Among crystals of space group P2/m, a crystal with the wanted formation energy

We want to find which of 12 crystals of space group P2/m has a formation energy of -0.218 eV/atom, within 0.040 eV/atom. We calculate the formation energy for one candidate at a time with LDA in CP2K 2026.2.

The table below lists the volume per atom for each candidate, taken from earlier calculations.

```
candidate    volume per atom (Å³)
VSnS4                       18.65
GeSnSb8Te14                 30.64
GeSn3                       30.14
Sb4Te3Se3                   28.51
Sn3SeS2                     23.97
Zn3SeS2                     16.82
Y2Sc2AlInN6                 11.84
YScIn2N4                    12.38
BiSbTe3                     32.82
BiSbTeSeS                   27.37
ZrSnSe4                     24.45
TiSnSe2S2                   21.13
```

Among crystals of space group P2/m, a larger volume per atom mostly goes with a higher formation energy, according to earlier results. This guides which candidate I pick next. Our first calculation treats Sn3SeS2 and gives a formation energy of -0.441 eV/atom. Because the result is too low, we move to a larger volume per atom and choose BiSbTeSeS (27.37 Å³). Its result is -0.212 eV/atom. That is close enough to -0.218 eV/atom, and the search ends with this crystal.